Task: among 12 crystals of two elements, locate one whose density lies within 0.3 g/cm³ of 19.5 g/cm³. Each candidate gets its own SevenNet-0 calculation in SevenNet. Each candidate comes with a known mean atomic mass, as follows:

| candidate | structure | mean atomic mass (u) |
|---|---|---|
| La5Sn3 | P6_3/mcm | 131 |
| Zn3P2 | P4_2/nmc | 52 |
| SnO2 | C222_1 | 50 |
| TiRu | CsCl type | 74 |
| V2N | P-31m | 39 |
| GaN | rock salt | 42 |
| Zn3O4 | Fd-3m | 37 |
| Y2O3 | Pbcn | 45 |
| Li2O | Pn-3m | 10 |
| TaAl3 | I4/mmm | 65 |
| PtW3 | Pm-3n | 187 |
| V3Ir | Pm-3n | 86 |

Within crystals of two elements, earlier results show that a higher mean atomic mass mostly means a higher density. The search relies on this rule for these crystals only.

The calculation for SnO2, our first pick, gives 3.5 g/cm³. The result lies below the target. Next is PtW3, whose mean atomic mass is higher (187 u), and it yields 19.3 g/cm³. That matches 19.5 g/cm³, and the search ends with this crystal after two runs.